This search targets a maximum atomic spin moment of 3.5 μB, within 0.1 μB, among 12 crystals that contain palladium. Each candidate is calculated separately with revTPSS in VASP. These calculations start from structures relaxed with PBEsol. For each candidate, the density of states near the Fermi level is known from earlier calculations and is listed below.

```json
[
  {"candidate": "FePdPt2", "structure": "P4/mmm", "DOS within 0.2 eV of the Fermi level (states/eV per atom)": 0.942},
  {"candidate": "FePd3", "structure": "R-3m", "DOS within 0.2 eV of the Fermi level (states/eV per atom)": 0.896},
  {"candidate": "Ni3Pd", "structure": "Pmmm", "DOS within 0.2 eV of the Fermi level (states/eV per atom)": 1.455},
  {"candidate": "MnFePd3Pt3", "structure": "P2/m", "DOS within 0.2 eV of the Fermi level (states/eV per atom)": 0.746},
  {"candidate": "Ni3Pd", "structure": "Cmmm", "DOS within 0.2 eV of the Fermi level (states/eV per atom)": 1.437},
  {"candidate": "MnFePd6", "structure": "P4/mmm", "DOS within 0.2 eV of the Fermi level (states/eV per atom)": 0.702},
  {"candidate": "FeCo2Pd2", "structure": "R3m", "DOS within 0.2 eV of the Fermi level (states/eV per atom)": 0.932},
  {"candidate": "CoPd", "structure": "WC type", "DOS within 0.2 eV of the Fermi level (states/eV per atom)": 0.948},
  {"candidate": "Co2PdPt", "structure": "Pmmm", "DOS within 0.2 eV of the Fermi level (states/eV per atom)": 0.951},
  {"candidate": "Fe2CoPd", "structure": "P4/mmm", "DOS within 0.2 eV of the Fermi level (states/eV per atom)": 0.621},
  {"candidate": "CoNiPd", "structure": "P3m1", "DOS within 0.2 eV of the Fermi level (states/eV per atom)": 1.150},
  {"candidate": "CoNiPd2", "structure": "P3m1", "DOS within 0.2 eV of the Fermi level (states/eV per atom)": 1.178}
]
```

Among crystals that contain palladium, previous calculations indicate that those with a higher density of states near the Fermi level tend to have a smaller maximum atomic spin moment. The search uses this trend.

Starting with CoNiPd2, we obtain a maximum atomic spin moment of 1.9 μB. To raise the result, the search moves to a lower density of states near the Fermi level with MnFePd3Pt3 (0.746 states/eV per atom), which gives 3.8 μB. Linear estimation gives a density of states near the Fermi level of about 0.814 states/eV per atom for the target. Among the candidates left, FePd3 lies nearest at 0.896 states/eV per atom, and its result is 3.0 μB. No remaining candidate has a density of states near the Fermi level in the expected range of 0.746 states/eV per atom to 0.896 states/eV per atom, a range that follows from the results and the search rule together. The search therefore stops after three runs. The closest result is 3.8 μB, for MnFePd3Pt3.